This search goes through 10 films that contain mercury to find one with an electron affinity of 4.114 eV, within 0.060 eV. Candidates are calculated one by one with r2SCAN, using GPAW. The following table gives the band gap of the candidates, taken from earlier calculations.

| candidate | crystal structure | film | band gap (eV) |
|---|---|---|---|
| Mg4HgTe5(100) | I-4 | 15.3 Å | 1.016 |
| CdHgSeS(11-20) | R3m | 8.6 Å | 1.388 |
| KHgAs(11-20) | P6_3/mmc | 9.0 Å | 1.062 |
| ZnHg2Te3(010) | Imm2 | 6.7 Å | 1.344 |
| HgP4(010) | P2_1/c | 13.0 Å | 0.686 |
| HgTe(10-10) | wurtzite | 12.0 Å | 0.690 |
| Mg3HgSe2S2(11-20) | P3m1 | 4.1 Å | 2.994 |
| ZnHgSeS(11-20) | R3m | 8.1 Å | 1.583 |
| HgS(10-10) | wurtzite | 14.4 Å | 0.599 |
| CdHgTeS(11-20) | R3m | 6.7 Å | 1.552 |

The choice is guided by earlier results for films that contain mercury. In these, the crystals with a larger band gap mostly have a smaller electron affinity. We start with CdHgSeS(11-20), which gives 4.506 eV. Too high. Following the rule of thumb, we pick ZnHgSeS(11-20), with a larger band gap of 1.583 eV. The result is 4.335 eV. This is too high, so the next candidate should have a larger band gap. We take Mg3HgSe2S2(11-20), whose band gap is 2.994 eV. It gives 3.314 eV. The search stops after three runs without a result. According to the results so far and the guiding rule, the band gap of the wanted crystal should lie between 1.583 eV and 2.994 eV. No candidate left untried lies within this interval. The closest value came from ZnHgSeS(11-20): 4.335 eV.